The density of MnS2 (Pnnm) should reach 4.555 g/cm³ within 0.008 g/cm³. The biaxial strain in the (001) plane is varied to find the point. Method: SevenNet-l3i5, program: SevenNet 0.13.0. Calculations can be done for 0, +1.5, +3 and +4.5 % and for no other settings.

The first run is at +1.5 %. It gives 4.599 g/cm³.

Current value: too high. Since stretching a crystal usually lowers its density, the search moves toward +3 %. The run at +3 % gives 4.550 g/cm³. This lies within the tolerance. The search ends.